### Search over biaxial strain in the (001) plane for the in-plane stress of MnAl2Co (P4/mmm)

Search over biaxial strain in the (001) plane for MnAl2Co (P4/mmm). Goal: in-plane stress = -2.408 GPa within 0.500 GPa. Runs: PW91, VASP. Runs are available only at -2.4, -1.2, +1.2 and +2.4 %.

At +1.2 %: 2.928 GPa.
-2.4 % was chosen next because more stretching needs more tensile stress and the value so far is too high. It gives -4.007 GPa.
Estimate by straight line: -1.6 %. Next run at -1.2 %: -2.397 GPa.
This is within the tolerance around the target of -2.408 GPa, so the search ends here after three runs.